The goal is to find, among 11 films that contain silver, one with an electron affinity of 3.011 eV to within 0.060 eV. We compute the electron affinity candidate by candidate, using r2SCAN in the unnamed code. For the structures, we used ones already relaxed with PBEsol, a separate method from the one used here.

From earlier calculations we already know the band gap of each candidate:

| candidate | crystal structure | film | band gap (eV) |
|---|---|---|---|
| In2Ag3BiO6(010) | C2/m | 5.1 Å | 1.4 |
| CsAg3S2(100) | C2/m | 14.6 Å | 0.8 |
| In2AgAuO4(11-20) | P-6m2 | 6.6 Å | 0.2 |
| Ag2O(111) | Pn-3m | 8.2 Å | 0.8 |
| LiTa2AgTe6(010) | C2/m | 7.3 Å | 0.2 |
| Ag2Te(010) | P2_1/c | 4.4 Å | 0.5 |
| AlGaAg2As2I2(100) | C2 | 9.2 Å | 0.9 |
| Na2Ag3Cl5(010) | C2/m | 5.9 Å | 2.6 |
| In2CuAgS4(100) | I-4 | 14.0 Å | 1.1 |
| InAgSe2(100) | P4/nmm | 7.9 Å | 0.2 |
| AlAgS2(11-20) | P3m1 | 5.2 Å | 1.3 |

So for films that contain silver, earlier results say the band gap and the electron affinity mostly move in opposite directions. A larger band gap tends to mean a smaller electron affinity, and we pick on that basis.

The first candidate is CsAg3S2(100), and it gives 3.241 eV. The value is too high. A crystal with a larger band gap is taken next, In2CuAgS4(100) (1.1 eV), and gives 4.130 eV. Here the rule of thumb fails, since In2CuAgS4(100) ends up further from the target, so something besides the band gap plays a part. With the result above the target, we try Na2Ag3Cl5(010), whose band gap of 2.6 eV is larger. Its result is 2.983 eV. So this is the crystal we were looking for.